### Finding the biaxial strain in the (0001) plane that gives Sr2CaO3 (P-3m1) the maximum zone-centre phonon frequency without LO shift we want

We run GPAW with PBE on Sr2CaO3 (P-3m1) and change the biaxial strain in the (0001) plane until the maximum zone-centre phonon frequency without LO shift lands on 449 cm⁻¹, within 2 cm⁻¹. Here the calculations cover -2.4, -1.2, 0, +1.2 and +2.4 % and no other settings.

Running first at -1.2 %, we get 465 cm⁻¹. That lands above the target. To see which way to go, we run a second time at -2.4 % and get 476 cm⁻¹.

If we draw a straight line through the last two points, it reaches the target near +0.5 %. We run the closest available setting, 0 %, and get 454 cm⁻¹. We move in the right direction, just not far enough. Next comes +1.2 %, and it gives 443 cm⁻¹. The results for the neighbouring settings 0 % and +1.2 % straddle 449 cm⁻¹, but neither comes within the tolerance. 0 % is the closer of the two and gives 454 cm⁻¹. Joining the two results with a straight line, we reach 449 cm⁻¹ at about +0.5 %.

The table below lists every run from above, in the order we ran them.

\begin{tabular}{lr}
\hline
strain (\%) & max. phonon at Γ, no LO shift (cm⁻¹) \\
\hline
-1.2 & 465 \\
-2.4 & 476 \\
0 & 454 \\
1.2 & 443 \\
\hline
\end{tabular}